## Screening point defects in crystals that contain tin for a chosen value of the change in volume per atom

Which of 12 point defects in crystals that contain tin has a change in volume per atom of −0.866 %, within 0.070 %, is settled here by calculating the candidates one after another with GFN1-xTB in tblite 0.8.0.

For each candidate, the distance to the site's neighbours is already known from earlier calculations and is given in the following table.

```
candidate  crystal structure                      defect  mean distance to neighbours (Å)
Si3Ge4Sn3                 Cm   P-doped, cell of 30 atoms                           2.5693
Si11Sn                    Cm  As-doped, cell of 36 atoms                           2.5663
Si2Ge9Sn                P3m1  Bi-doped, cell of 48 atoms                           2.6754
SiGe3Sn4                P3m1  Ga-doped, cell of 32 atoms                           2.4965
Si5Ge6Sn                P31m  Sb-doped, cell of 36 atoms                           2.7010
SiGe2Sn3                P3m1  Bi-doped, cell of 24 atoms                           2.7419
SiGe2Sn                P-4m2  Ga-doped, cell of 32 atoms                           2.5186
Si3SnC4                 P3m1  In-doped, cell of 32 atoms                           2.1716
Si3Ge3Sn2                 Cm  Bi-doped, cell of 32 atoms                           2.7029
SiGeSn                 P-3m1   B-doped, cell of 24 atoms                           2.2044
Si7Ge3Sn2               P3m1  Ga-doped, cell of 36 atoms                           2.5639
Ge7Sn                   Amm2                    3.57% As                           2.5745
```

For point defects in crystals that contain tin, earlier results indicate that a larger distance to the site's neighbours usually comes with a larger change in volume per atom. The search uses this as a guide.

Starting with Bi-doped Si3Ge3Sn2, the calculation gives 0.754 %.

Since the value is too high, a crystal with a smaller distance to the site's neighbours is chosen next. This is Ga-doped SiGe3Sn4, with 2.4965 Å, and it gives −0.892 %.

With this result inside the tolerance, the search among crystals ends after two runs.